I ask at which biaxial strain in the (110) plane the maximum zone-centre phonon frequency without LO shift of GeS2 (I-42d) reaches 406.51 cm⁻¹, within 0.50 cm⁻¹, and answer this with PBEsol calculations in GPAW 26.7.0. Calculations were feasible at -1.2, 0, +1.2 and +2.4 % and at no other setting.

I begin at 0 %, where I find 402.53 cm⁻¹. The value so far falls short of the target. To find the right direction, I make a second run at +1.2 % and find 399.56 cm⁻¹.

A straight line through the last two runs reaches the target at about -1.6 %. The nearest available setting is -1.2 %, which gives 406.32 cm⁻¹. This is close enough to 406.51 cm⁻¹ to meet the tolerance, and I stopped there.